Adjusting biaxial strain in the (10-10) plane to set the volume per atom of PtS2 (CdI2 type)

The question is at which biaxial strain in the (10-10) plane the volume per atom of PtS2 (CdI2 type) equals 18.747 Å³, to within 0.040 Å³. It is answered by HSE06+D3 calculations carried out in VASP 6.6.1. Runs are available only at the following settings: 0, +1, +2 and +3 %.

The initial calculation at 0 % yields 18.465 Å³. The current result is too low. It is known that stretching a crystal usually gives it more volume. Accordingly, +2 % is chosen next. Result: 19.048 Å³.

The last two results, joined by a straight line, put the target near +1.0 %. The run is made at +1 %, the closest available setting, and gives 18.758 Å³. This meets the target within the tolerance, which concludes the search.